The task: find, among 12 crystals that contain cadmium, one with a Young's modulus of 45.28 GPa, to within 4.00 GPa. Each candidate is calculated separately with SevenNet-l3i5 in SevenNet. The table lists the formation energy for each candidate. These values come from earlier calculations.

| candidate | formation energy (eV/atom) |
|---|---|
| Zn3CdSe3S (R3m) | -0.698 |
| MgZn6CdO8 (Cm) | -1.521 |
| Mg2ZnCdSe4 (C2/m) | -0.803 |
| ZnCd3O4 (P-43m) | -1.097 |
| In2CdGeO6 (R3) | -1.479 |
| Cd4SiSnO8 (P2/m) | -1.453 |
| Mg3CdHg2Te6 (Pm) | -0.571 |
| Zn2Cd2SeS3 (P3m1) | -0.667 |
| Rb2Cd8As5P (Pm) | -0.246 |
| HfTiCd2O6 (R3) | -2.370 |
| LiDy4MnCd2 (R-3m) | -0.077 |
| CdSbO3 (R3) | -1.210 |

In crystals that contain cadmium, formation energy and Young's modulus mostly move in opposite directions: a higher formation energy goes with a lower Young's modulus. Earlier results show this, and we use it here. The first candidate is Zn3CdSe3S. Its Young's modulus comes out at 51.19 GPa. This is too high. So the next crystal should have a higher formation energy. We take Mg3CdHg2Te6, with formation energy -0.571 eV/atom. It gives 30.15 GPa. Below the target. Next candidate: Zn2Cd2SeS3, with a lower formation energy of -0.667 eV/atom. Result: 46.96 GPa. This is the crystal we wanted. It took three runs.